Sought: a crystal, out of 9 crystals of space group C222, whose volume per atom is within 0.30 Å³ of 24.84 Å³. Method: vdW-DF-C09. Program: SIESTA. One candidate per run.

The following table gives the mean atomic mass, known beforehand, for every candidate.

```
candidate     mean atomic mass (u)
Al4Cu2AsPSe4                    55
Zr2GeO6                         39
Al6SbAsP4                       40
In6SbAsP4                       84
Hf2GeO6                         58
In8AuPd                        122
AuPdBi8                        198
Ga6SbAsP4                       62
Ti2GeO6                         29
```

Trend for crystals of space group C222 from earlier results: higher mean atomic mass, mostly larger volume per atom. The search follows this trend.

Run 1: Ga6SbAsP4, volume per atom 22.43 Å³.

The value is below the target. The next candidate, In8AuPd, has a higher mean atomic mass (122 u) and gives 24.11 Å³.

The result is too low. AuPdBi8, with a higher mean atomic mass of 198 u, follows and gives 28.56 Å³.

The closest result was that of In8AuPd, 24.11 Å³. By the computed values and the search rule, the wanted mean atomic mass lies between 122 u and 198 u. The list of untried candidates contains none in this range, and the search ends here without a match.